To identify which of 10 bismuth-doped crystals has a substitution energy of 1.6 eV within 0.2 eV, we calculate the candidates one at a time with r2SCAN in the unnamed plane-wave code. For each candidate, the distance to the site's neighbours is known from earlier calculations and appears in the table below.

| candidate | crystal structure | defect | mean distance to neighbours (Å) |
|---|---|---|---|
| GaCuSe2 | I-42d | Bi-doped, cell of 32 atoms | 2.62 |
| ZrCo2Si2 | I4/mmm | Bi-doped, cell of 25 atoms | 3.00 |
| PtSi | Pnma | Bi-doped, cell of 32 atoms | 2.95 |
| SbS2 | – | Bi-doped, sheet, cell of 30 atoms | 2.93 |
| ZnS | R3m | Bi-doped, cell of 40 atoms | 2.60 |
| SiC | R3m | Bi-doped, cell of 40 atoms | 2.16 |
| Ta3CN2 | R32 | Bi-doped, cell of 24 atoms | 2.48 |
| BeCdGe2As4 | I-4 | Bi-doped, cell of 40 atoms | 2.82 |
| TiCoSi | P-62m | Bi-doped, cell of 27 atoms | 2.68 |
| Na3Sn | I4/mmm | Bi-doped, cell of 32 atoms | 3.39 |

The choice follows a trend from earlier results for bismuth-doped crystals: those with a larger distance to the site's neighbours mostly show a lower substitution energy.

A first calculation for Bi-doped TiCoSi gives 3.1 eV. Being above the target, this points to a crystal with a larger distance to the site's neighbours, and Bi-doped SbS2, at 2.93 Å, yields 1.7 eV. The result identifies this crystal as the one sought.